Here we search 15 crystals that contain tungsten for one with a density of states near the Fermi level of 0.30 states/eV per atom, accepting a deviation of 0.03 states/eV per atom. The calculations, made one candidate at a time, use BLYP in SIESTA 5.4.2. These calculations start from crystal structures that had been relaxed with PBE. For every candidate the mean atomic mass is already known, as listed in the following table.

```
candidate,structure,mean atomic mass (u)
Zr3Ru2WSi3,Amm2,82.66
NbWCN,P3m1,75.69
NbW,Cmmm,138.37
PtWGe,P-62m,150.52
WMo4,C2/m,113.53
WMo3N4,P2/m,65.96
Ta5W3,Im-3m,182.03
Ta2Nb2WC5,Imm2,79.16
TaWSi4,C2/m,79.52
IrWO4,Cmmm,73.34
WMoSi2Ge2,C2/m,80.20
PdWGe,P-62m,120.96
Ta2W2Mo,I4mm,165.11
CoWGe,P-62m,105.13
Fe5W3,Im-3m,103.84
```

Within crystals that contain tungsten, earlier results show that the density of states near the Fermi level is mostly higher when the mean atomic mass is higher. This observation guides the choice that follows.

The first candidate is Ta2Nb2WC5, with a calculated density of states near the Fermi level of 0.40 states/eV per atom. The result exceeds the target. Following the rule of thumb, we move to a lower mean atomic mass and calculate IrWO4, whose mean atomic mass is 73.34 u. The result is 0.28 states/eV per atom. This is the crystal we were looking for, and the search ends here after two runs.